I looked for the biaxial strain in the (0001) plane that gives AlGaO3 (R3c) an in-plane stress of −2.7 GPa, allowing 0.5 GPa either way. The calculations use LDA in VASP. The available runs cover -1, -0.5, +0.5 and +1 % and nothing in between.

I start at +0.5 % and get 2.7 GPa.

At this point the value was too high, and it is known that more stretching needs more tensile stress. Following that, I tried −0.5 %, which gave −2.8 GPa. This result meets the target within the tolerance, and two runs were enough.